This entry searches for the pressure at which BaSe (rock salt) has a maximum zone-centre phonon frequency without LO shift of 116.23 cm⁻¹, within 1.00 cm⁻¹. All runs use PBEsol in Quantum ESPRESSO. Runs are available only at 0, 1.5, 3 and 6 GPa.

Run 1 at 0 GPa gives 107.69 cm⁻¹. The first run used the setting at the end of the range, and its value was too low. Only settings on one side remain. The next run uses 1.5 GPa and gives 115.98 cm⁻¹. This meets the target of 116.23 cm⁻¹. No further runs.